Which biaxial strain in the (10-10) plane gives RbLaS2 (R-3m) a strain normal to the plane of -0.8 %? We accept results within 0.2 %. The calculations use CP2K 2026.2 with PBEsol. Only a fixed set of settings can be used. These are -2.4, -1.2, +1.2 and +2.4 %.

Our first calculation is at -2.4 %. It yields 1.6 %. So far the result is too high. Because a crystal that is stretched in a plane usually gets thinner across it, the next setting is -1.2 %. It gives 0.8 %. By a straight line through the last two runs, the target lies near +1.2 %. The nearest setting is +1.2 %. It yields -0.8 %. The value matches -0.8 % within the tolerance, and no further run is needed.